Which of 8 crystals that contain copper has a transverse speed of sound of 2.317 km/s, within 0.030 km/s? Candidates are calculated one after another with PET-OMat-S in UPET 0.3.1. Known values of the volume per atom from earlier calculations are collected for all candidates here.

| candidate | structure | volume per atom (Å³) |
|---|---|---|
| NiCu2Ru | P4/mmm | 12.23 |
| MnFeNi3Cu3 | P-4m2 | 11.65 |
| CoNiCu | C2/m | 11.14 |
| Cu6Pt | R-3m | 12.57 |
| Zn2CdCuO4 | Amm2 | 14.01 |
| AlCuSn | Ima2 | 18.12 |
| Fe4NiCu2Pt | Amm2 | 12.27 |
| CuSn | NiAs type | 19.41 |

Within crystals that contain copper, earlier results link a larger volume per atom to a lower transverse speed of sound in most cases, which guides the choice of candidates.

1. Starting with CoNiCu gives 2.922 km/s.
2. Too high a value calls for a larger volume per atom. The candidate Zn2CdCuO4, with 14.01 Å³, is calculated next and gives 1.859 km/s.
3. Joining the two latest results by a straight line points to a volume per atom of roughly 12.77 Å³. Cu6Pt, with 12.57 Å³, is nearest among those left and yields 2.292 km/s.

With this result, the crystal sought has been found, and the search stops after three runs.